Goal: a longitudinal speed of sound of 5.2 km/s, within 0.1 km/s. Candidates: 11 crystals of space group Pmm2. Method: PET-OMat-S in UPET 0.3.1, one candidate per run.

The mean atomic mass of each candidate is already known:

```
candidate	mean atomic mass (u)
SrCdPCl	66.61
CaCdPCl	54.73
Ti2NbMoSi4	49.62
TaGaCd2As4	96.90
ZrNbW2N4	75.98
MnFeNi5Ru	63.16
MgCdPCl	50.78
Ag12Sn3Sb	110.77
GaInAsP	72.61
Ga4In4Sb5As3	98.23
TiNb3N4	47.83
```

For crystals of space group Pmm2, those with a higher mean atomic mass mostly have a lower longitudinal speed of sound. This guides the choice. First candidate: Ag12Sn3Sb. Result: 3.2 km/s. The result is below the target. We pick a crystal with a lower mean atomic mass. This is ZrNbW2N4, at 75.98 u. It gives 6.9 km/s. Linear estimate for the mean atomic mass: about 91.96 u. Nearest remaining candidate: TaGaCd2As4, with 96.90 u. Result: 3.4 km/s. Step back over the results. The rule and the values so far bound the mean atomic mass from 75.98 u to 96.90 u. No untried candidate fits inside these bounds. Best value reached: 6.9 km/s, for ZrNbW2N4. Runs made in total: three runs.